This search asks at which pressure AlCuO2 (P6_3/mmc) reaches a lattice parameter c of 11.2459 Å, within 0.0080 Å. Quantum ESPRESSO with PBE+D3 supplies the values. Only the settings 0, 5, 10 and 15 GPa are available for a run, and the search stays within them.

The search begins at 0 GPa, which gives 11.3968 Å. So far the value is too high. We know that pressure usually shortens the lattice parameters. This points to 10 GPa as the next setting, and it yields 11.2897 Å. From a straight line through the last two points, the target lies at about 14.1 GPa. The nearest setting, 15 GPa, gives 11.2444 Å. The search ends here, since the result matches 11.2459 Å within the tolerance.